### Finding the pressure at which HgI (I4/mmm) reaches a target volume per atom

To locate the pressure at which HgI (I4/mmm) attains a volume per atom of 34.879 Å³ within 0.200 Å³, we performed r2SCAN+D3(BJ) calculations in VASP 6.6.1 at several settings. Only the settings 0, 0.5, 1 and 2 GPa are admissible in the runs, which means that the search proceeds over these values alone.

Starting at 0 GPa, we obtain 35.887 Å³. As the current result is too high and pressure lowers the volume per atom, the search continues on the side this indicates, with 1 GPa. That run gives 33.982 Å³. From a straight line through the last two points, the target should lie at about 0.53 GPa. The closest setting that can be used is 0.5 GPa, which yields 34.830 Å³. That is close enough to the target, so the search stops at this point, having taken three runs.